Among 14 crystals of two elements, we look for a maximum zone-centre phonon frequency without LO shift of 112.0 cm⁻¹, give or take 10.0 cm⁻¹. The candidates are calculated one after another using LDA in the unnamed code. We already have the mean atomic mass for all candidates, as listed below.

```
candidate  structure  mean atomic mass (u)
HfC        rock salt                 95.25
CaO        rock salt                 28.04
SiO2           I-42d                 20.03
FePt       CsCl type                125.46
WSi2          P6/mmm                 80.00
SrMg2       P6_3/mmc                 45.41
LiHf2         I4/mmm                121.31
Al3Co         P4/mmm                 34.97
TlAg          P4/mmm                156.12
TaRe            Cmmm                183.58
HfTe2      CdI2 type                144.56
NiPt       CsCl type                126.89
AlNi       CsCl type                 42.84
BaMg2       P6_3/mmc                 61.98
```

In earlier results for crystals of two elements, mean atomic mass and maximum zone-centre phonon frequency without LO shift mostly move in opposite directions: a higher mean atomic mass tends to mean a lower maximum zone-centre phonon frequency without LO shift.

We start with HfTe2, whose maximum zone-centre phonon frequency without LO shift comes out as 185.3 cm⁻¹. With the result above the target, the next choice is TlAg, which has a higher mean atomic mass of 156.12 u. Its result is 106.8 cm⁻¹. This crystal is the one we were looking for, and the search stops here.